## Screening the electron affinity of films with (110) faces

Among 10 films with (110) faces, we seek one whose electron affinity is 3.3 eV within 0.1 eV, calculating candidates one by one with SCAN in VASP. All structures were first relaxed with PBEsol and then used for these calculations.

The table below lists the band gap of every candidate, taken from earlier calculations.

| candidate | crystal structure | film | band gap (eV) |
|---|---|---|---|
| CsBr(110) | CsCl type | 12.0 Å | 4.7 |
| ZnSe(110) | zinc blende | 10.0 Å | 2.3 |
| InSb(110) | zinc blende | 13.9 Å | 0.6 |
| CsI(110) | rock salt | 5.4 Å | 4.5 |
| SrSnS2(110) | – | 8 Å, Sn at the surface | 1.2 |
| InAs(110) | – | 11 Å, As at the surface | 0.9 |
| ZnTe(110) | zinc blende | 10.7 Å | 2.0 |
| Zn5Te2S3(110) | – | 10 Å, Te at the surface | 1.5 |
| SrS(110) | – | 8 Å, Sr at the surface | 2.8 |
| Y2ScInN4(110) | P4mm | 9.5 Å | 1.4 |

Among films with (110) faces, a larger band gap mostly goes with a smaller electron affinity, according to earlier results. The search uses this trend to pick the next candidate.

1. The first candidate is CsBr(110), with an electron affinity of 0.7 eV.
2. The value is too low, which points to a smaller band gap. The next candidate, ZnTe(110) at 2.0 eV, gives 3.3 eV.

With this result the crystal sought is found, and no further candidates are examined.